### Finding the biaxial strain in the (110) plane that gives GaP (zinc blende) a target maximum zone-centre phonon frequency without LO shift

This search looks for the biaxial strain in the (110) plane at which GaP (zinc blende) reaches a maximum zone-centre phonon frequency without LO shift of 373.04 cm⁻¹, within 1.00 cm⁻¹. I ran the calculations with PBEsol in VASP. The available settings are limited to -2, -1, 0, +1 and +2 %, and I have no runs at any other value.

I started at +2 % and obtained 349.00 cm⁻¹. I started at the end of the available range and got a value that was too low. That leaves only the settings on one side, and I continued with 0 %, which gave 356.95 cm⁻¹.

The value moved the right way, but not enough. The next run, at −2 %, gave 373.68 cm⁻¹. The result lies within the tolerance of the target, so no further runs are needed.